### The density of Ta2Nb4AsP5 (Imm2) as a function of biaxial strain in the (001) plane

At which biaxial strain in the (001) plane does the density of Ta2Nb4AsP5 (Imm2) come to 8.39 g/cm³, within 0.01 g/cm³? We answer this with PBEsol calculations in VASP. Runs are available at -1.5, -0.75, 0, +0.75 and +1.5 % and at no other setting.

The search begins at 0 %, which gives 8.45 g/cm³.

It is known that stretching a crystal usually lowers its density. As the present result is too high, the search continues with +1.5 % and finds 8.32 g/cm³.

From the last two runs, a linear estimate puts the target at about +0.69 %. The run at +0.75 %, the nearest available setting, returns 8.39 g/cm³.

This is within the tolerance, so the search ends.